## Pressure as a handle on the shear modulus of Li3Sb (Fm-3m)

Task: find the pressure at which the shear modulus of Li3Sb (Fm-3m) reaches 31 GPa, within 1 GPa. Each trial is a PBEsol calculation in Quantum ESPRESSO 7.5. Runs can only be set up at the following settings: 0, 1.5, 3 and 4.5 GPa.

At 4.5 GPa, the first run gives 37 GPa.

Since the starting setting was an extreme one and its result came out too high, the search can only move in one direction. Trying 3 GPa gives 34 GPa.

The last two runs, joined by a straight line, point to about 1.5 GPa. At 1.5 GPa, the nearest setting available, the result is 31 GPa.

So the answer is 1.5 GPa, where the value is 31 GPa. It took three runs to reach 31 GPa.

To summarise, the next table shows all of these runs in the order they were performed.

| pressure (GPa) | shear modulus (GPa) |
|---|---|
| 4.5 | 37 |
| 3 | 34 |
| 1.5 | 31 |